**Determination of the strain along [100] under uniaxial stress required for a target volume per atom in MnFeGe2 (P2_1)**

For MnFeGe2 (P2_1), the strain along [100] under uniaxial stress required to bring the volume per atom to 13.23 Å³, within 0.01 Å³, was established by a series of PET-OMat-S calculations with UPET. Only the settings -1.6, -0.8, 0, +0.8 and +1.6 % could be sampled in the calculations.

A first run at 0 % gave 13.18 Å³.

The value obtained so far was too low. Since stretching a crystal usually gives it more volume, the search moved to +1.6 %, which gave 13.28 Å³.

Linear estimation from the last two runs gives approximately +0.80 %. The calculation was therefore performed at +0.8 %, the nearest setting available, and gave 13.23 Å³.

The target of 13.23 Å³ is thus met within the tolerance, and the search was concluded after three runs.